Which share of Bi replaced by Sb gives InBi (P4/nmm) the wanted lattice parameter a

Runs with HSE06 in the unnamed plane-wave code were used to locate the share of Bi replaced by Sb at which the lattice parameter a of InBi (P4/nmm) equals 4.90 Å to within 0.01 Å. Runs are restricted to the following settings: 0, 25, 50, 75 and 100 %.

At 25 %, the first calculation gives 4.88 Å. This falls short of the target. A second run at 50 % is needed to see which way to move, and it gives 4.85 Å. The straight line through the two most recent points crosses the target at about 8 %. Running at 0 %, the nearest option, gives 4.90 Å. This is close enough to 4.90 Å, and the search ends after three runs.

Here are all the runs described above, in the order they were made:

```
share replaced (%)  a (Å)
25                   4.88
50                   4.85
0                    4.90
```